Selecting one of the crystals of space group Pmmm that contain sulfur by formation energy

Among 8 crystals of space group Pmmm that contain sulfur, one is sought whose formation energy equals -0.4200 eV/atom to within 0.0100 eV/atom. Calculations with PET-MAD-S 1.6 in UPET are made for a single candidate at a time.

Earlier calculations give the following values of mean nearest-neighbour distance for the candidates.

\begin{tabular}{lr}
\hline
candidate & mean nearest-neighbour distance (Å) \\
\hline
Hg4SeS3 & 2.7649 \\
Cd2Sn2Te3S & 2.9632 \\
Ge2Sn2Te3S & 2.9682 \\
Ge3SnS4 & 2.7246 \\
Ge4Se3S & 2.7755 \\
Pb4Se3S & 3.0471 \\
Ge4SeS3 & 2.7194 \\
Na6CS & 2.5781 \\
\hline
\end{tabular}

Among crystals of space group Pmmm that contain sulfur, a larger mean nearest-neighbour distance has mostly gone with a lower formation energy in earlier results. This trend is used to choose which candidate to try.

Starting with Hg4SeS3 gives a formation energy of -0.0865 eV/atom.

With the value above the target, a candidate with a larger mean nearest-neighbour distance is needed, and Ge2Sn2Te3S (2.9682 Å) gives -0.1362 eV/atom.

Since the result is above the target, Pb4Se3S is chosen next for its larger mean nearest-neighbour distance of 3.0471 Å. Its result is -0.6855 eV/atom.

The search ends without a match. Judging by the results so far and the rule used to guide the search, the sought crystal should have a mean nearest-neighbour distance between 2.9682 Å and 3.0471 Å, yet none of the untried candidates falls within that range. The closest result was that of Pb4Se3S, at -0.6855 eV/atom.